Among 10 crystals that contain lead, we seek one with a band gap of 1.2 eV ± 0.1 eV, computing candidates in turn with revPBE using VASP 6.6.1. For guidance, the mean atomic mass of each candidate is listed:

| candidate | mean atomic mass (u) |
|---|---|
| MgPb2SeS2 (P3m1) | 97 |
| SnPbBiSb (R3m) | 164 |
| MgNb2Pb3O9 (P-3m1) | 65 |
| Mg2PbSe2S (P-3m1) | 74 |
| Ca2MgGe2Pb (P-4m2) | 76 |
| Cd2PbSe2S (P-3m1) | 104 |
| Ge2Sn3Pb (P3m1) | 118 |
| GePb2SeS2 (P3m1) | 105 |
| Sr2HfPbO6 (Fm-3m) | 66 |
| SnPb2SeS2 (P3m1) | 113 |

Among crystals that contain lead, a higher mean atomic mass has mostly gone with a smaller band gap in earlier results, and this guides the search.

We start with Sr2HfPbO6, whose band gap comes out as 2.1 eV. To lower the result, the next candidate has a higher mean atomic mass: MgPb2SeS2 at 97 u, yielding 0.7 eV. The linear estimate is a mean atomic mass of about 86 u. Ca2MgGe2Pb, whose mean atomic mass is 76 u, comes nearest and gives 0.0 eV. Ca2MgGe2Pb departs from the expected trend, moving away from the target. Factors beyond the mean atomic mass matter, and the search continues. Since the value lies below the target, we turn to Mg2PbSe2S, whose mean atomic mass is lower at 74 u. It gives 1.2 eV. This is the crystal sought, found after four runs.